Using SIESTA with PBE, candidates from 10 crystals of space group P4/mmm are calculated one by one until one has a shear modulus of 92.3 GPa within 3.0 GPa.

From earlier calculations, each candidate has a known volume per atom:

```
candidate,volume per atom (Å³)
Ba2SeS,35.5
MoSeO2,18.4
SrLi4Se2Br2,26.4
Ba2ZrSnO6,15.1
LiAgO,12.5
K2AlF5,16.7
Sc2CN,12.2
SrLi4Te2Br2,30.4
BaPdO2,16.5
SrLi4S2Br2,24.2
```

The choice is guided by earlier results for crystals of space group P4/mmm: where the volume per atom is larger, the shear modulus is mostly lower.

With SrLi4S2Br2 as the starting point, the result is 14.1 GPa. Since the result falls short of the target, Sc2CN follows, with a smaller volume per atom of 12.2 Å³, and yields 110.6 GPa. Linear estimate: a volume per atom near 14.5 Å³. The closest remaining candidate is Ba2ZrSnO6 at 15.1 Å³, which yields 92.5 GPa. The search ends here, after three runs: this crystal meets the target, 92.3 GPa.